# Finding the thickness of a film with (11-20) faces that gives CdS (NiAs type) a chosen ionisation energy

For CdS (NiAs type), we search for the thickness of a film with (11-20) faces that brings the ionisation energy to 7.053 eV, accepting any result within 0.020 eV. All runs use HSEsol in VASP. The crystal structures used here had been relaxed beforehand with PBE. Runs are available at 3.8, 7.6, 11.5 and 15.3 Å and at no other settings.

We begin at 11.5 Å and obtain 6.833 eV.

The result is too low, but a single run says nothing about which way to go. A second run at 3.8 Å gives 7.045 eV. The result is close enough to the target of 7.053 eV, and no further runs are needed.